We seek the pressure at which Re3O4 (R-3m) has a volume per atom of 10.14 Å³, to within 0.01 Å³. The volume per atom is calculated with PBEsol using VASP 6.6.1. Consider only 0, 3, 6 and 9 GPa, since runs at any other setting are not possible here.

At 0 GPa, the calculation yields 10.32 Å³. The current result is too high. It is known that pressure lowers the volume per atom. The search therefore moves to 6 GPa, which gives 10.14 Å³. The result is within the tolerance of the target value, so no further run is needed. The search took two runs.